How the strain along [11-20] under uniaxial stress can be chosen to give CaCN2 (R-3m) a required volume per atom

The task is to find the strain along [11-20] under uniaxial stress at which CaCN2 (R-3m) has a volume per atom of 15.01 Å³, allowing a deviation of 0.02 Å³. To do so, we perform calculations with PET-OMat-S in UPET. In the present case, a calculation can be run at -2.4, -1.2, 0, +1.2 and +2.4 % only.

At 0 %, the calculated value is 14.91 Å³.

The current value is too low. From physics we expect the following: stretching a crystal usually gives it more volume. Following this, we continue with +1.2 % and obtain 15.01 Å³. With this result the target is met within the tolerance. In total the search required two runs.